**Selection of a crystal from crystals of space group C2/m that contain oxygen by its band gap**

The question is which of 9 crystals of space group C2/m that contain oxygen has a band gap of 3.74 eV, within 0.10 eV. The band gap is calculated with LDA in CP2K, one candidate at a time.

The mean nearest-neighbour distance of each candidate is known from earlier calculations. The values are listed below.

| candidate | mean nearest-neighbour distance (Å) |
|---|---|
| ScInCu2O4 | 1.8904 |
| ScAlCu2O4 | 1.8619 |
| Bi4BrNO4 | 2.3158 |
| Sc2O3 | 2.0075 |
| ScGaCu2O4 | 1.8726 |
| ZnSn2O3 | 2.0861 |
| Sc2Ti2O7 | 1.8549 |
| CdSn3O4 | 2.1696 |
| ScIn2Cu3O6 | 1.8956 |

Guide for the search: earlier results for crystals of space group C2/m that contain oxygen. In these, the band gap is mostly smaller where the mean nearest-neighbour distance is larger.

1. The first calculation is for Bi4BrNO4. The result is 0.36 eV.
2. The last result is too low. A crystal with a smaller mean nearest-neighbour distance is next. This is ScAlCu2O4, with a mean nearest-neighbour distance of 1.8619 Å. It gives 2.03 eV.
3. The result falls short. The search moves to a smaller mean nearest-neighbour distance. The candidate is Sc2Ti2O7, at 1.8549 Å. The result is 3.65 eV.

Sc2Ti2O7 meets the target with 3.65 eV. The search took three runs.